Task: find the biaxial strain in the (001) plane at which CdTe (zinc blende) has a volume per atom of 32.40 Å³ (tolerance 0.04 Å³). Method: LDA, in GPAW. Only the settings -2, -1, 0, +1 and +2 % are available for calculation.

First result, at 0 %, is 32.60 Å³. Result so far: too high. Known relation: stretching a crystal usually gives it more volume. Next setting accordingly: -2 %. Value: 32.15 Å³. Estimate (straight line, last two runs): -0.9 %. Available setting closest to it: -1 %, with 32.39 Å³. This is within the tolerance, and the search ends.